We looked for the biaxial strain in the (0001) plane at which FeSn (P6/mmm) has a density of states near the Fermi level of 0.76 states/eV per atom, to within 0.01 states/eV per atom, using PBEsol in VASP. Calculations could be set up at -1.2, 0, +1.2 and +2.4 % and at no other settings.

The search began at 0 %. The result was 0.80 states/eV per atom. Too high. With only one point the direction was unclear, so we ran a second calculation at +2.4 %, which gave 0.86 states/eV per atom.

Drawing a straight line through the last two results put the target near -1.6 %. The closest setting we could use was -1.2 %. It gave 0.77 states/eV per atom. It lay within the tolerance, and the search stopped there.

Below, the runs described so far are listed in the order they were carried out.

| strain (%) | DOS within 0.4 eV of the Fermi level (states/eV per atom) |
|---|---|
| 0 | 0.80 |
| 2.4 | 0.86 |
| -1.2 | 0.77 |